# GaInTeSe (Fmmm): finding the biaxial strain in the (001) plane that gives the wanted mean nearest-neighbour distance

The mean nearest-neighbour distance of GaInTeSe (Fmmm) should come to 2.705 Å (tolerance 0.002 Å). The biaxial strain in the (001) plane is varied, and each setting is calculated with r2SCAN in GPAW. The available settings are 0, +0.75, +1.5 and +2.25 %, and no others can be run.

At 0 % the result is 2.702 Å. So far the value is too low. Known from physics: stretching a crystal usually moves its atoms apart. Next run uses +1.5 % and gives 2.719 Å. The target lies between the results at 0 % and +1.5 %, so +0.75 % is next. It gives 2.710 Å. Neighbouring settings 0 % and +0.75 % bracket 2.705 Å, and neither result is within the tolerance. So no setting is found. 0 % comes closest with 2.702 Å. Interpolating linearly gives about +0.28 % for the target.